We want the biaxial strain in the (001) plane at which SnO2 (rutile) has a minimum direct gap of 3.705 eV, give or take 0.020 eV. The runs below use PBE0 in VASP 6.6.1. The crystal structures were relaxed beforehand with PBEsol, not with the method used for these values. The choice is limited to -3, -2, -1 and 0 %, so any answer has to be one of those.

The first run, at 0 %, gives 3.484 eV. Since the opening run sat at an extreme of the available settings and fell short, there is only one direction left to go. The next choice is therefore -2 %, which gives 3.696 eV. The result is within the tolerance around the target, which ends the search after two runs.